# Target strain normal to the plane for Ga2InBi3 (P3m1): search over biaxial strain in the (0001) plane

The aim is to find the biaxial strain in the (0001) plane at which the strain normal to the plane of Ga2InBi3 (P3m1) reaches 0.58 %, within 0.10 %. This is determined by calculations with PBEsol in VASP 6.6.1. Runs can be performed at -1.6, -0.8, +0.8 and +1.6 %, and at no other setting.

At -1.6 %, the first run yields 1.19 %. It is known that a crystal that is stretched in a plane usually gets thinner across it. As the value was too high, the search moved to -0.8 %, and the result was 0.61 %. The result agrees with the target of 0.58 % within the tolerance, so no further runs were made.